# Finding the pressure that gives BeSe (zinc blende) the wanted elastic constant C44

The task here is to find the pressure at which BeSe (zinc blende) has an elastic constant C44 of 77 GPa, allowing 1 GPa either way. The calculations use PET-OMAD-S in UPET. For this question, I am limited to 0, 4, 8 and 12 GPa.

I start with a run at 0 GPa and obtain 65 GPa. The first run sat at one end of the available settings and fell short. That leaves me settings on one side only. The next is 8 GPa, and it gives 74 GPa.

Fitting a straight line through the two latest runs, I estimate 10.7 GPa. At 12 GPa, the closest setting available, the value is 77 GPa. That meets the tolerance, and the search is complete.

Here, in the order in which I made them, are all the runs discussed so far.

```
pressure (GPa)  C44 (GPa)
0                      65
8                      74
12                     77
```